At which biaxial strain in the (001) plane does the strain normal to the plane of ZnCdO2 (P-4m2) reach -3.73 %, within 0.40 %? I answer this with PET-MAD-S 1.6 calculations in UPET. I can run calculations only at the following settings: -2.4, -1.2, +1.2 and +2.4 %.

My first run is at -1.2 %. It gives 2.01 %. My current result is too high, and a crystal that is stretched in a plane usually gets thinner across it. I therefore chose +2.4 % and obtained -3.91 %.

This result lies within the tolerance of the target, and I stop after two runs. Exactly -3.73 % would lie at roughly +2.29 %, interpolating between runs.